Worked example: choosing from crystals of three elements by Debye temperature

Here we search 12 crystals of three elements for a Debye temperature of 494.2 K, allowing 20.0 K either way. Every calculation is a PET-MAD-S 1.6 run in UPET, made for one candidate before moving on. The following table lists the volume per atom of the candidates, as found in earlier calculations.

```
candidate	structure	volume per atom (Å³)
LaWB4	Cmmm	11.42
YScN2	Pmmn	13.04
ZrSiC2	P-4m2	13.19
In2AsP	P-4m2	27.03
Cs3KSe6	Cm	37.44
In8AsP7	Cm	26.05
CdHg2Se3	P3m1	29.47
TaNbC2	Pm	11.22
In2AsP	I-42d	27.02
BaCdF4	R-3m	16.22
HfNbGe4	F222	16.77
Al5InAs6	Pm	23.75
```

For crystals of three elements, earlier results indicate that the Debye temperature is mostly lower where the volume per atom is larger. We let this steer the search. For the first candidate, In8AsP7, we obtain a Debye temperature of 275.2 K. Too low, so a smaller volume per atom is wanted. We take BaCdF4 (16.22 Å³), which yields 203.2 K. With BaCdF4 the value has moved the wrong way, which shows that the volume per atom is not the only factor. We carry on with the search. To bring the value up, we move to TaNbC2, whose volume per atom of 11.22 Å³ is smaller. Its result is 502.8 K. This is the crystal that meets the target of 494.2 K, and we stop after three runs.